We search 12 sulfur-doped crystals for a change in volume per atom of −2.119 %. The tolerance is 0.200 %. Candidates are calculated one after the other with SevenNet-l3i5+D3(BJ) in SevenNet.

Earlier calculations give the distance to the site's neighbours of each candidate:

| candidate | crystal structure | defect | mean distance to neighbours (Å) |
|---|---|---|---|
| SbAs5Te7Se2 | P3m1 | S-doped, cell of 45 atoms | 2.515 |
| BaGa4Se7 | Pc | S-doped, cell of 24 atoms | 2.361 |
| Li3Bi | Fm-3m | S-doped, cell of 32 atoms | 2.620 |
| Ga5InN6 | R3 | S-doped, cell of 24 atoms | 2.306 |
| BiI | C2/m | S-doped, cell of 24 atoms | 2.657 |
| BaSi6N8 | Imm2 | S-doped, cell of 30 atoms | 2.115 |
| LaVO4 | P2_1/c | S-doped, cell of 24 atoms | 2.102 |
| Si3N4 | P31c | S-doped, cell of 28 atoms | 2.156 |
| MgScGaSnN4 | Pm | S-doped, cell of 32 atoms | 2.420 |
| AlGaSbP | R3m | S-doped, cell of 28 atoms | 2.472 |
| HfTiCl8 | P2 | S-doped, cell of 30 atoms | 2.391 |
| Sc3Al2N5 | R-3m | S-doped, cell of 40 atoms | 2.323 |

For sulfur-doped crystals, distance to the site's neighbours and change in volume per atom mostly move in opposite directions in earlier results. A larger distance to the site's neighbours therefore suggests a smaller change in volume per atom.

1. The search begins with S-doped SbAs5Te7Se2, which gives −0.410 %.
2. Too high, so a crystal with a larger distance to the site's neighbours is tried: S-doped Li3Bi, at 2.620 Å, which gives −2.115 %.

This crystal is the one sought, and the search stops.